# Finding the pressure at which SiGe (P3m1) has the wanted minimum direct gap

At which pressure does SiGe (P3m1) reach a minimum direct gap of 0.876 eV, within 0.007 eV? We settle this with GLLB-SC calculations done in GPAW 26.7.0. Before these calculations, the structures had already been relaxed with PBEsol. The calculations can be done at 0, 1, 2 and 4 GPa and at no other settings.

Our first calculation was done at 2 GPa. It gives 0.951 eV.

This is too high. A single run says nothing about which way the value moves, so we tried 4 GPa as well and got 1.012 eV.

A linear estimate from the two most recent runs gives about -0.5 GPa. The nearest available setting is 0 GPa, which yields 0.874 eV.

That meets the target of 0.876 eV within the tolerance, which ends the search after three runs.